# The linear thermal expansion coefficient at 300 K of crystals that contain calcium compared with a target value

A crystal with a linear thermal expansion coefficient at 300 K of 14.6 ×10⁻⁶/K, to within 0.4 ×10⁻⁶/K, is to be found among 12 crystals that contain calcium. Each candidate is calculated in turn with PBEsol in Quantum ESPRESSO.

For each candidate, the Debye temperature had already been calculated. These values are collected in the table below.

| candidate | elastic Debye temperature (K) |
|---|---|
| CaGaGeH (P3m1) | 397.0 |
| Ca2MgC3N6 (C2/m) | 441.0 |
| CaB6 (Pm-3m) | 892.1 |
| CaZn2As2 (P-3m1) | 325.5 |
| CaMoO4 (I4_1/a) | 413.4 |
| SrCa3 (Cu3Au type) | 182.7 |
| CsCaH3 (cubic perovskite) | 318.1 |
| CaMg3S4 (Pm-3m) | 533.2 |
| Ca3SbN (Pm-3m) | 435.1 |
| CaSi2 (R-3m) | 522.8 |
| CaO (rock salt) | 667.7 |
| CaF2 (fluorite) | 504.9 |

Among crystals that contain calcium, a higher Debye temperature has mostly been found together with a smaller linear thermal expansion coefficient at 300 K in earlier results, and the selection was guided accordingly.

1. The first candidate is CaSi2, and its linear thermal expansion coefficient at 300 K comes out as 9.1 ×10⁻⁶/K.
2. The last value lies below the target. Moving to a lower Debye temperature, CsCaH3 (318.1 K) is calculated, and 16.9 ×10⁻⁶/K is obtained.
3. A straight line through the last two results puts the target at a Debye temperature of about 378.5 K. Of the remaining candidates, CaGaGeH comes closest (397.0 K), and it gives 15.5 ×10⁻⁶/K.
4. A straight line through the last two results puts the target at a Debye temperature of about 447.7 K. Of the remaining candidates, Ca2MgC3N6 comes closest with 441.0 K, and it gives 10.1 ×10⁻⁶/K.
5. The straight line through the two latest results indicates a Debye temperature of about 404.3 K. Among those left, CaMoO4, at 413.4 K, is nearest. It yields 12.5 ×10⁻⁶/K.

Outcome of the search: no match found. The interval from 397.0 K to 413.4 K in Debye temperature was pointed to by the data and by the selection rule, and no untried candidate is located there. The closest value, 15.5 ×10⁻⁶/K, belongs to CaGaGeH.